**A crystal with a chosen maximum zone-centre phonon frequency without LO shift among crystals of space group R3m**

Which of 11 crystals of space group R3m has a maximum zone-centre phonon frequency without LO shift of 135.07 cm⁻¹, within 20.00 cm⁻¹? The maximum zone-centre phonon frequency without LO shift was calculated with PET-OMat-S in UPET, one candidate at a time.

For reference, here is the volume per atom of every candidate, taken from previous calculations.

| candidate | volume per atom (Å³) |
|---|---|
| Si4GeC5 | 10.81 |
| ZnInAsSe | 26.89 |
| TiTaC | 13.64 |
| Al4InP4N | 19.69 |
| Fe3Ni3Pt | 12.13 |
| Ti3TaCo8 | 12.32 |
| Li2MgGe2Pb | 22.45 |
| AlIn6As2N5 | 18.38 |
| Nb4CrCN4 | 10.71 |
| TlGeI3 | 46.36 |
| InHgPSe | 28.36 |

Within crystals of space group R3m, the volume per atom and the maximum zone-centre phonon frequency without LO shift have mostly moved in opposite directions in earlier results: a larger volume per atom, a lower maximum zone-centre phonon frequency without LO shift. That helps decide where to look.

Starting with Ti3TaCo8, the calculated maximum zone-centre phonon frequency without LO shift is 362.46 cm⁻¹. The result lies above the target. We therefore moved to a larger volume per atom and tried Li2MgGe2Pb (22.45 Å³), which gives 283.84 cm⁻¹. That is too high, so a crystal with a larger volume per atom comes next: InHgPSe, with a volume per atom of 28.36 Å³. It gives 284.71 cm⁻¹. Here InHgPSe moved the result away from the target, against expectation from the rule of thumb. The volume per atom alone does not settle it, and we go on. Since the value is too high, the next candidate should have a larger volume per atom. That is TlGeI3, at 46.36 Å³, and it yields 145.72 cm⁻¹. So this is the crystal we were after, and no further candidates need checking.